Using the strain along [1-100] under uniaxial stress to bring the volume per atom of Sn2Se3S (P-3m1) to a wanted value

Suppose we need Sn2Se3S (P-3m1) with a volume per atom of 24.869 Å³, within 0.020 Å³. Which strain along [1-100] under uniaxial stress achieves this? Calculations with PBE+D3(BJ) in VASP will tell. Calculations are available only at the following settings: -2, -1, 0, +1 and +2 %.

A first calculation at 0 % returns 24.781 Å³.

The value so far is too low. Because stretching a crystal usually gives it more volume, the next setting should lie on the side this indicates, so we try +1 %. It gives 24.870 Å³.

That value lies close enough to the target of 24.869 Å³, and the search stops after two runs.